Using PBEsol in the unnamed code, I calculate the density of states near the Fermi level of one candidate at a time until one of 12 films with (10-11) faces reaches 0.66 states/eV per atom, within 0.06 states/eV per atom. The table shows the mean nearest-neighbour distance of the candidates, taken from earlier calculations.

```
candidate         crystal structure                     film  mean nearest-neighbour distance (Å)
Ag3Au2(10-11)                  R-3m                    9.9 Å                               2.8064
Ni4Pd(10-11)                   R-3m                    4.4 Å                               2.3634
Zr2Hf5B14(10-11)                  –  15 Å, Zr at the surface                               2.0083
Zr3O2(10-11)                   R-3c                    6.9 Å                               2.1507
NbB2(10-11)                  P6/mmm                    4.2 Å                               1.9082
FeNi2Pt2(10-11)                R-3m                    9.1 Å                               2.4585
Ti3Sn(10-11)               P6_3/mmc                    6.9 Å                               2.6824
Hf5V2B14(10-11)                   –   15 Å, V at the surface                               1.9905
Ni(10-11)                      R-3m                   10.5 Å                               2.4121
TiO(10-11)                    P-62m                    7.1 Å                               1.9559
Ta6V7(10-11)                   R-3m                    4.3 Å                               2.4615
Mo10S2O13(10-11)                  –   10 Å, S at the surface                               2.0342
```

For films with (10-11) faces, earlier results suggest that the density of states near the Fermi level is mostly higher where the mean nearest-neighbour distance is larger. I let this guide the search.

I start with Ni(10-11), whose density of states near the Fermi level comes out as 1.81 states/eV per atom.

The result lies above the target. Next I take NbB2(10-11), with a smaller mean nearest-neighbour distance of 1.9082 Å, and obtain 0.28 states/eV per atom.

From the last two results, a straight line suggests a mean nearest-neighbour distance near 2.0334 Å. I take Mo10S2O13(10-11), the nearest of those left at 2.0342 Å, and obtain 0.35 states/eV per atom.

To bring the value up, I go to a crystal with a larger mean nearest-neighbour distance: Zr3O2(10-11) (2.1507 Å). It gives 0.68 states/eV per atom.

This is the crystal I was looking for, so the search ends here.